Goal: among 15 films with (100) faces, find one whose ionisation energy is 5.848 eV within 0.100 eV. Method: PBE calculations in the unnamed plane-wave code, one candidate after another. The following table gives the band gap of the candidates, taken from earlier calculations.

| candidate | crystal structure | film | band gap (eV) |
|---|---|---|---|
| CdSn2O3(100) | C2/m | 9.1 Å | 1.5 |
| AlGaTeO6(100) | P-42_1m | 9.1 Å | 1.2 |
| TiSiO4(100) | Cmmm | 12.6 Å | 1.4 |
| Sr3Ca3Ti6Se4O14(100) | – | 8 Å, Se at the surface | 0.9 |
| Nb2S5(100) | C2 | 19.5 Å | 0.7 |
| Al2O3(100) | C2/m | 5.8 Å | 4.2 |
| AlGaO3(100) | C2/m | 11.9 Å | 3.1 |
| Si2GeC(100) | Pmn2_1 | 10.0 Å | 0.4 |
| B2Te5(100) | I4/m | 16.0 Å | 0.6 |
| Sr2HfRuO6(100) | I4/m | 5.7 Å | 0.2 |
| MgCd3HgTe5(100) | Imm2 | 7.0 Å | 1.3 |
| GdScO3(100) | Pnma | 11.5 Å | 3.0 |
| ZrHfO4(100) | P2_1 | 10.2 Å | 3.5 |
| Ga3As2P(100) | Imm2 | 8.0 Å | 1.1 |
| AuPS4(100) | I-4 | 9.8 Å | 0.7 |

To decide which candidate to try, we use what is known about films with (100) faces. Earlier results show that those with a larger band gap mostly have a higher ionisation energy. We start with MgCd3HgTe5(100), which gives 5.197 eV. This is too low, so the next candidate should have a larger band gap. We take CdSn2O3(100), whose band gap is 1.5 eV. It gives 4.486 eV. CdSn2O3(100) gives a result further from the target, although the rule of thumb suggested otherwise. Other factors besides the band gap play a role. The search continues. To raise the result, we choose a larger band gap. The candidate AlGaO3(100) (3.1 eV) gives 7.100 eV. To lower the result, we choose a smaller band gap. The candidate GdScO3(100) (3.0 eV) gives 5.779 eV. No further crystals need to be checked, because this result is within the tolerance. This crystal is the one that was looked for.